### Finding a crystal with a chosen maximum zone-centre phonon frequency without LO shift among crystals of four elements

This search covers 16 crystals of four elements. The goal is a maximum zone-centre phonon frequency without LO shift of 602 cm⁻¹, within 20 cm⁻¹. Candidates are calculated one at a time with PBEsol in the unnamed code. We start from known values. The table shows the bulk modulus of each candidate, taken from earlier calculations.

```
candidate,structure,bulk modulus (GPa)
K2TiSb2S6,P-3,35.2
KLaMoO4,P4/nmm,98.3
In2Au2SnSb,P-4m2,74.5
Ti2NbCN2,I4mm,297.7
Zn3CdSO3,Pm,91.7
Zn3CdSe2S2,R3m,66.5
ZrHfMo2N4,P2/m,309.9
Na3Y2ScO6,C2/m,94.4
KMg2InS4,I-42m,33.9
Al2GaInSb4,P3m1,49.6
ZnIn2SnO6,R3,158.8
Al6SbAs3P2,P3m1,72.1
HfRuWC,P-6m2,265.4
KLaSn2O6,P4/mmm,157.2
ZnAlCuSe3,Cm,69.7
Ga2In2Sb3As,Cm,49.7
```

We know something about crystals of four elements from earlier results. Their bulk modulus and maximum zone-centre phonon frequency without LO shift mostly rise together. So a candidate with a higher bulk modulus likely has a higher maximum zone-centre phonon frequency without LO shift. First comes Na3Y2ScO6. The calculated maximum zone-centre phonon frequency without LO shift is 503 cm⁻¹. This is too low. So we pick a crystal with a higher bulk modulus: ZnIn2SnO6, with 158.8 GPa. It gives 609 cm⁻¹. The value agrees with 602 cm⁻¹ within the tolerance. So this crystal is the one we wanted.